**Finding the pressure at which Ni2CuSn (F-43m) reaches a given density**

The task is to determine at which pressure the density of Ni2CuSn (F-43m) comes to 9.61 g/cm³ within 0.02 g/cm³. Each run is a PBE calculation in VASP 6.6.1. In this exercise the calculations can be carried out only at the settings 0, 2, 4, 6 and 8 GPa, so the answer must be chosen from among these values.

A first calculation at 0 GPa yields 9.19 g/cm³.

So far the value is too low. Since pressure raises the density, the next setting should lie on the side that corrects this, and we therefore try 4 GPa, which gives 9.43 g/cm³.

The last step went the right way but not far enough, so we continue further to 6 GPa. This gives 9.55 g/cm³.

We are closer but not yet there, so we continue in the same direction to 8 GPa, where we find 9.65 g/cm³.

Both neighbouring settings, 6 GPa and 8 GPa, miss the target of 9.61 g/cm³, one from each side, and neither comes within the tolerance. We therefore take the closer, 8 GPa, with 9.65 g/cm³. A linear estimate between the two results suggests that the target would be met at about 7.2 GPa, a setting not among those available.